**Selecting a crystal with a target density from crystals of space group P2_1 that contain arsenic**

From 12 crystals of space group P2_1 that contain arsenic, a crystal with a density of 12.88 g/cm³, within 0.10 g/cm³, was sought. Each candidate was calculated individually with PBEsol in VASP. The table below lists the mean atomic mass, known in advance for each candidate.

```
candidate     mean atomic mass (u)
Co2As2PCl                       56
Sc2V2AlGaAs2                    55
Al2GaInSbAs3                    73
Cr2GaAs                         62
Co2SbAsSe2                      79
MnGaFeAs                        64
FePdAs2Se2                      78
Pt2Bi3As                       182
Co2SbAsS2                       63
Ga3AsPN                         55
AlInAsN3                        43
SiGeAs2O                        53
```

The choice was guided by earlier results for crystals of space group P2_1 that contain arsenic, in which a higher mean atomic mass mostly went with a higher density.

The first candidate was Cr2GaAs, for which the density came out as 7.90 g/cm³. As the last result was too low, the search moved to a higher mean atomic mass and took Pt2Bi3As (182 u), giving 12.92 g/cm³. With this result, the crystal that was looked for had been found.